For Sc3InO6 (Cm), the task is to tune the biaxial strain in the (010) plane until the mean nearest-neighbour distance is 2.0707 Å, within 0.0020 Å. Each setting is calculated with PBE in VASP. The calculations can be done at 0, +1.2, +2.4 and +3.6 % and at no other settings.

Our first calculation was done at 0 %. It gives 2.0604 Å. Our current value was too low. Physics helps here: stretching a crystal usually moves its atoms apart. That fixes the side of the next setting, +1.2 %, and the run there gave 2.0719 Å. This result is inside the tolerance, so the search is complete.